### Reaching a wanted volume per atom in Hf3NbO8 (Amm2) by adjusting the strain along [010] under uniaxial stress

The question for Hf3NbO8 (Amm2) is this: at which strain along [010] under uniaxial stress does its volume per atom come to 11.102 Å³, within 0.007 Å³? Calculations with PET-OMat-S in UPET will tell us. In answering this, we are restricted to the settings at which a run can be made, namely -3, -2, -1 and 0 %.

The search opens with a run at -1 %, which gives 11.117 Å³. To correct a value that is too high, we use the fact that stretching a crystal usually gives it more volume. It points to -2 % as the next setting, for which we find 11.083 Å³. The search ends without a setting that hits the target. The results for the neighbouring settings -2 % and -1 % bracket 11.102 Å³, but neither lies within the tolerance. Interpolating linearly between them, the target would be reached at about -1.4 %, while the closest actual result is that of -1 %, 11.117 Å³.